Which of these 16 crystals that contain antimony has a mean nearest-neighbour distance of 2.1315 Å, within 0.0300 Å? I calculate the mean nearest-neighbour distance one candidate at a time, with PBE+D3(BJ) in VASP 6.6.1.

Each candidate with its known mean atomic mass:

```
candidate      structure  mean atomic mass (u)
Sb4Te4SeS           C2/m                 110.8
Ga3Sb3Te5Se4          Cm                 101.9
InSb            wurtzite                 118.3
Bi2Sb2Te2SeS3         Cm                 109.2
NbSbP2I2           P-6m2                  88.4
BiSb3Te3Se2S          Cm                 114.7
Sb4Se3S3            P2/m                  82.0
VSbSe4              P2/m                  81.4
BSbN2                 R3                  40.1
Sb8Te3Se9             Pm                 103.4
Sb4Te3S3          P2_1/m                  96.6
VSbAs2Cl2           P3m1                  65.6
InBSbN             P-6m2                  65.3
Sb4Se3S3              Pm                  82.0
SbI3Cl8              P-1                  65.5
AlSbTeSe2            R3m                  86.9
```

Among crystals that contain antimony, a higher mean atomic mass has mostly gone with a larger mean nearest-neighbour distance in earlier results. This guides my choice. I begin with Sb4Se3S3 (P2/m) and get a mean nearest-neighbour distance of 2.7371 Å. That is above the target. Next is InBSbN, with a lower mean atomic mass of 65.3 u. Result: 2.1116 Å. This crystal meets the target. Done after two runs.